# Searching crystals that contain nickel for a target longitudinal speed of sound

The aim is to find, among 13 crystals that contain nickel, one whose longitudinal speed of sound is 6.147 km/s to within 0.040 km/s. Each candidate is calculated in turn with MEAM, using LAMMPS 22 Jul 2025.

From earlier calculations, the mean nearest-neighbour distance is already known for every candidate:

```
candidate,structure,mean nearest-neighbour distance (Å)
Ni2Pd,I4/mmm,2.54
MnFeNi2,C2/m,2.53
MnFe3Ni12,P4/mmm,2.51
Ni5Pd,P2/m,2.51
MnFe2Co2Ni7,P-4m2,2.50
Al6CoNi2,P-31m,2.49
FeCo7Ni8,Fmmm,2.49
CoNi6,C2/m,2.49
Ni8W,I4/mmm,2.50
Ni4Pt3,C2/m,2.55
Ni6Pd,Immm,2.48
Ni3Pd2,C2/m,2.57
Fe4Co3Ni,Cmmm,2.47
```

Past results for crystals that contain nickel point the way: a larger mean nearest-neighbour distance has mostly come with a lower longitudinal speed of sound, and the choice follows from that.

To start, we calculate MnFe3Ni12 and get 5.925 km/s. That is too low, so a crystal with a smaller mean nearest-neighbour distance is next: MnFe2Co2Ni7, whose mean nearest-neighbour distance is 2.50 Å. It gives 5.945 km/s. Below the target. FeCo7Ni8 has a smaller mean nearest-neighbour distance, 2.49 Å, and gives 6.120 km/s. That matches the target of 6.147 km/s, and the search ends after three runs.